## The biaxial strain in the (10-10) plane at which Si3Ge2Sn (P3m1) reaches a target volume per atom

For Si3Ge2Sn (P3m1), the biaxial strain in the (10-10) plane is to be found at which the volume per atom comes to 25.181 Å³ ± 0.080 Å³. Each setting is calculated with PBE in SIESTA 5.4.2. Within this protocol, a run can be made at each of -2.4, -1.2, 0, +1.2 and +2.4 %, and at no setting outside this list.

Run 1 is made at 0 %. It gives 24.351 Å³.

The present result is too low, and stretching a crystal usually gives it more volume. This points to +2.4 % as the next setting. There the value comes out at 25.187 Å³.

With this the target of 25.181 Å³ is met within the tolerance, and the search is complete.

Between the runs, an interpolation places the exact value of 25.181 Å³ near +2.38 %.